Selection among crystals of four elements by effective hole mass

Candidates are calculated one after another until one has an effective hole mass of 0.37 mₑ, within 0.02 mₑ. The pool holds 11 crystals of four elements. The method is r2SCAN in GPAW.

Each candidate has a band gap from earlier calculations. These values are collected in the table.

```
candidate    structure  band gap (eV)
Pb4TeSe2S       I4/mmm            0.4
AlGa4InSb6          Cm            0.3
LiScRhSb         F-43m            1.0
ZnCdHgTe3         P3m1            0.6
HfTiPt2S8         C2/m            0.5
ZnGa4CdSe8          C2            2.0
YScIn2N4          P4mm            1.0
SrTiBi2O6          R32            0.9
ZrHfPb2O6         I4mm            2.6
ZnCd9Hg2S12         Cm            1.3
Cd4Te2SeS        P-42m            0.9
```

Earlier results for crystals of four elements show a trend. Those with a larger band gap mostly have a larger effective hole mass. This guides the choice of candidate. For AlGa4InSb6, the first candidate, the effective hole mass is 0.07 mₑ. The value is too low. The search moves to a larger band gap. For ZnCd9Hg2S12, with 1.3 eV, the result is 0.36 mₑ. With this result the search is complete after two runs. This crystal is the answer.